Our question concerns Mg3Hg3Se5S (Cm): what biaxial strain in the (001) plane brings its mean nearest-neighbour distance to 2.5849 Å, give or take 0.0005 Å? To find out, we run PET-OMat-S calculations in UPET. Only 0, +0.5, +1 and +1.5 % are available as settings for the runs, and any answer must be chosen from among them.

As a starting point we take 0 %, and the result is 2.5816 Å. Since the value is too low and stretching a crystal usually moves its atoms apart, there is no need to test settings on the other side. The next run, at +0.5 %, produces 2.5850 Å. This result is within the tolerance, which completes the search. An interpolation between the runs places the exact value of 2.5849 Å at about +0.485 %.